We search 10 crystals that contain chlorine for a minimum direct gap of 3.5 eV, within 0.2 eV, calculating one candidate after another with HSE06@PBE in GPAW. Structure relaxation was done first, with PBEsol, and the values here build on those structures.

Here is the mean atomic mass of every candidate, which we know beforehand.

```
candidate            mean atomic mass (u)
CsTlSn2Cl6 (P4/mmm)                 78.74
CsHClF (Ima2)                       47.09
BaNa4S2Cl2 (P4/mmm)                 40.48
LuBi2ClO4 (P4/mmm)                  86.55
Cs2Sn2Br3Cl3 (P4mm)                 84.93
NaCl (rock salt)                    29.22
Ag4Cl3F (P4/mmm)                    69.60
CsRbCa2Cl6 (P4/mmm)                 51.12
BaHgCl2F2 (R-3m)                    74.47
Sr2BN2Cl (R-3m)                     41.59
```

In earlier results for crystals that contain chlorine, the minimum direct gap was mostly smaller where the mean atomic mass was higher. This tells us which candidate to try next.

1. Starting with NaCl, we get 6.5 eV.
2. Since that is too high, we choose CsRbCa2Cl6, with a higher mean atomic mass of 51.12 u, and obtain 6.8 eV.
3. CsRbCa2Cl6 went the wrong way despite its mean atomic mass. So mean atomic mass alone does not decide it, and the search goes on. Since that is too high, we choose LuBi2ClO4, with a higher mean atomic mass of 86.55 u, and obtain 2.8 eV.
4. A linear estimate through the last two points suggests a mean atomic mass near 80.35 u. CsTlSn2Cl6, with 78.74 u, is the nearest candidate left, and it gives 1.1 eV.
5. Against the rule of thumb, CsTlSn2Cl6 landed further from the target. The mean atomic mass clearly is not the whole story, so we keep going. Since that is too low, we choose Ag4Cl3F, with a lower mean atomic mass of 69.60 u, and obtain 3.6 eV.

Ag4Cl3F gives 3.6 eV, close enough to 3.5 eV, and we stop after five runs.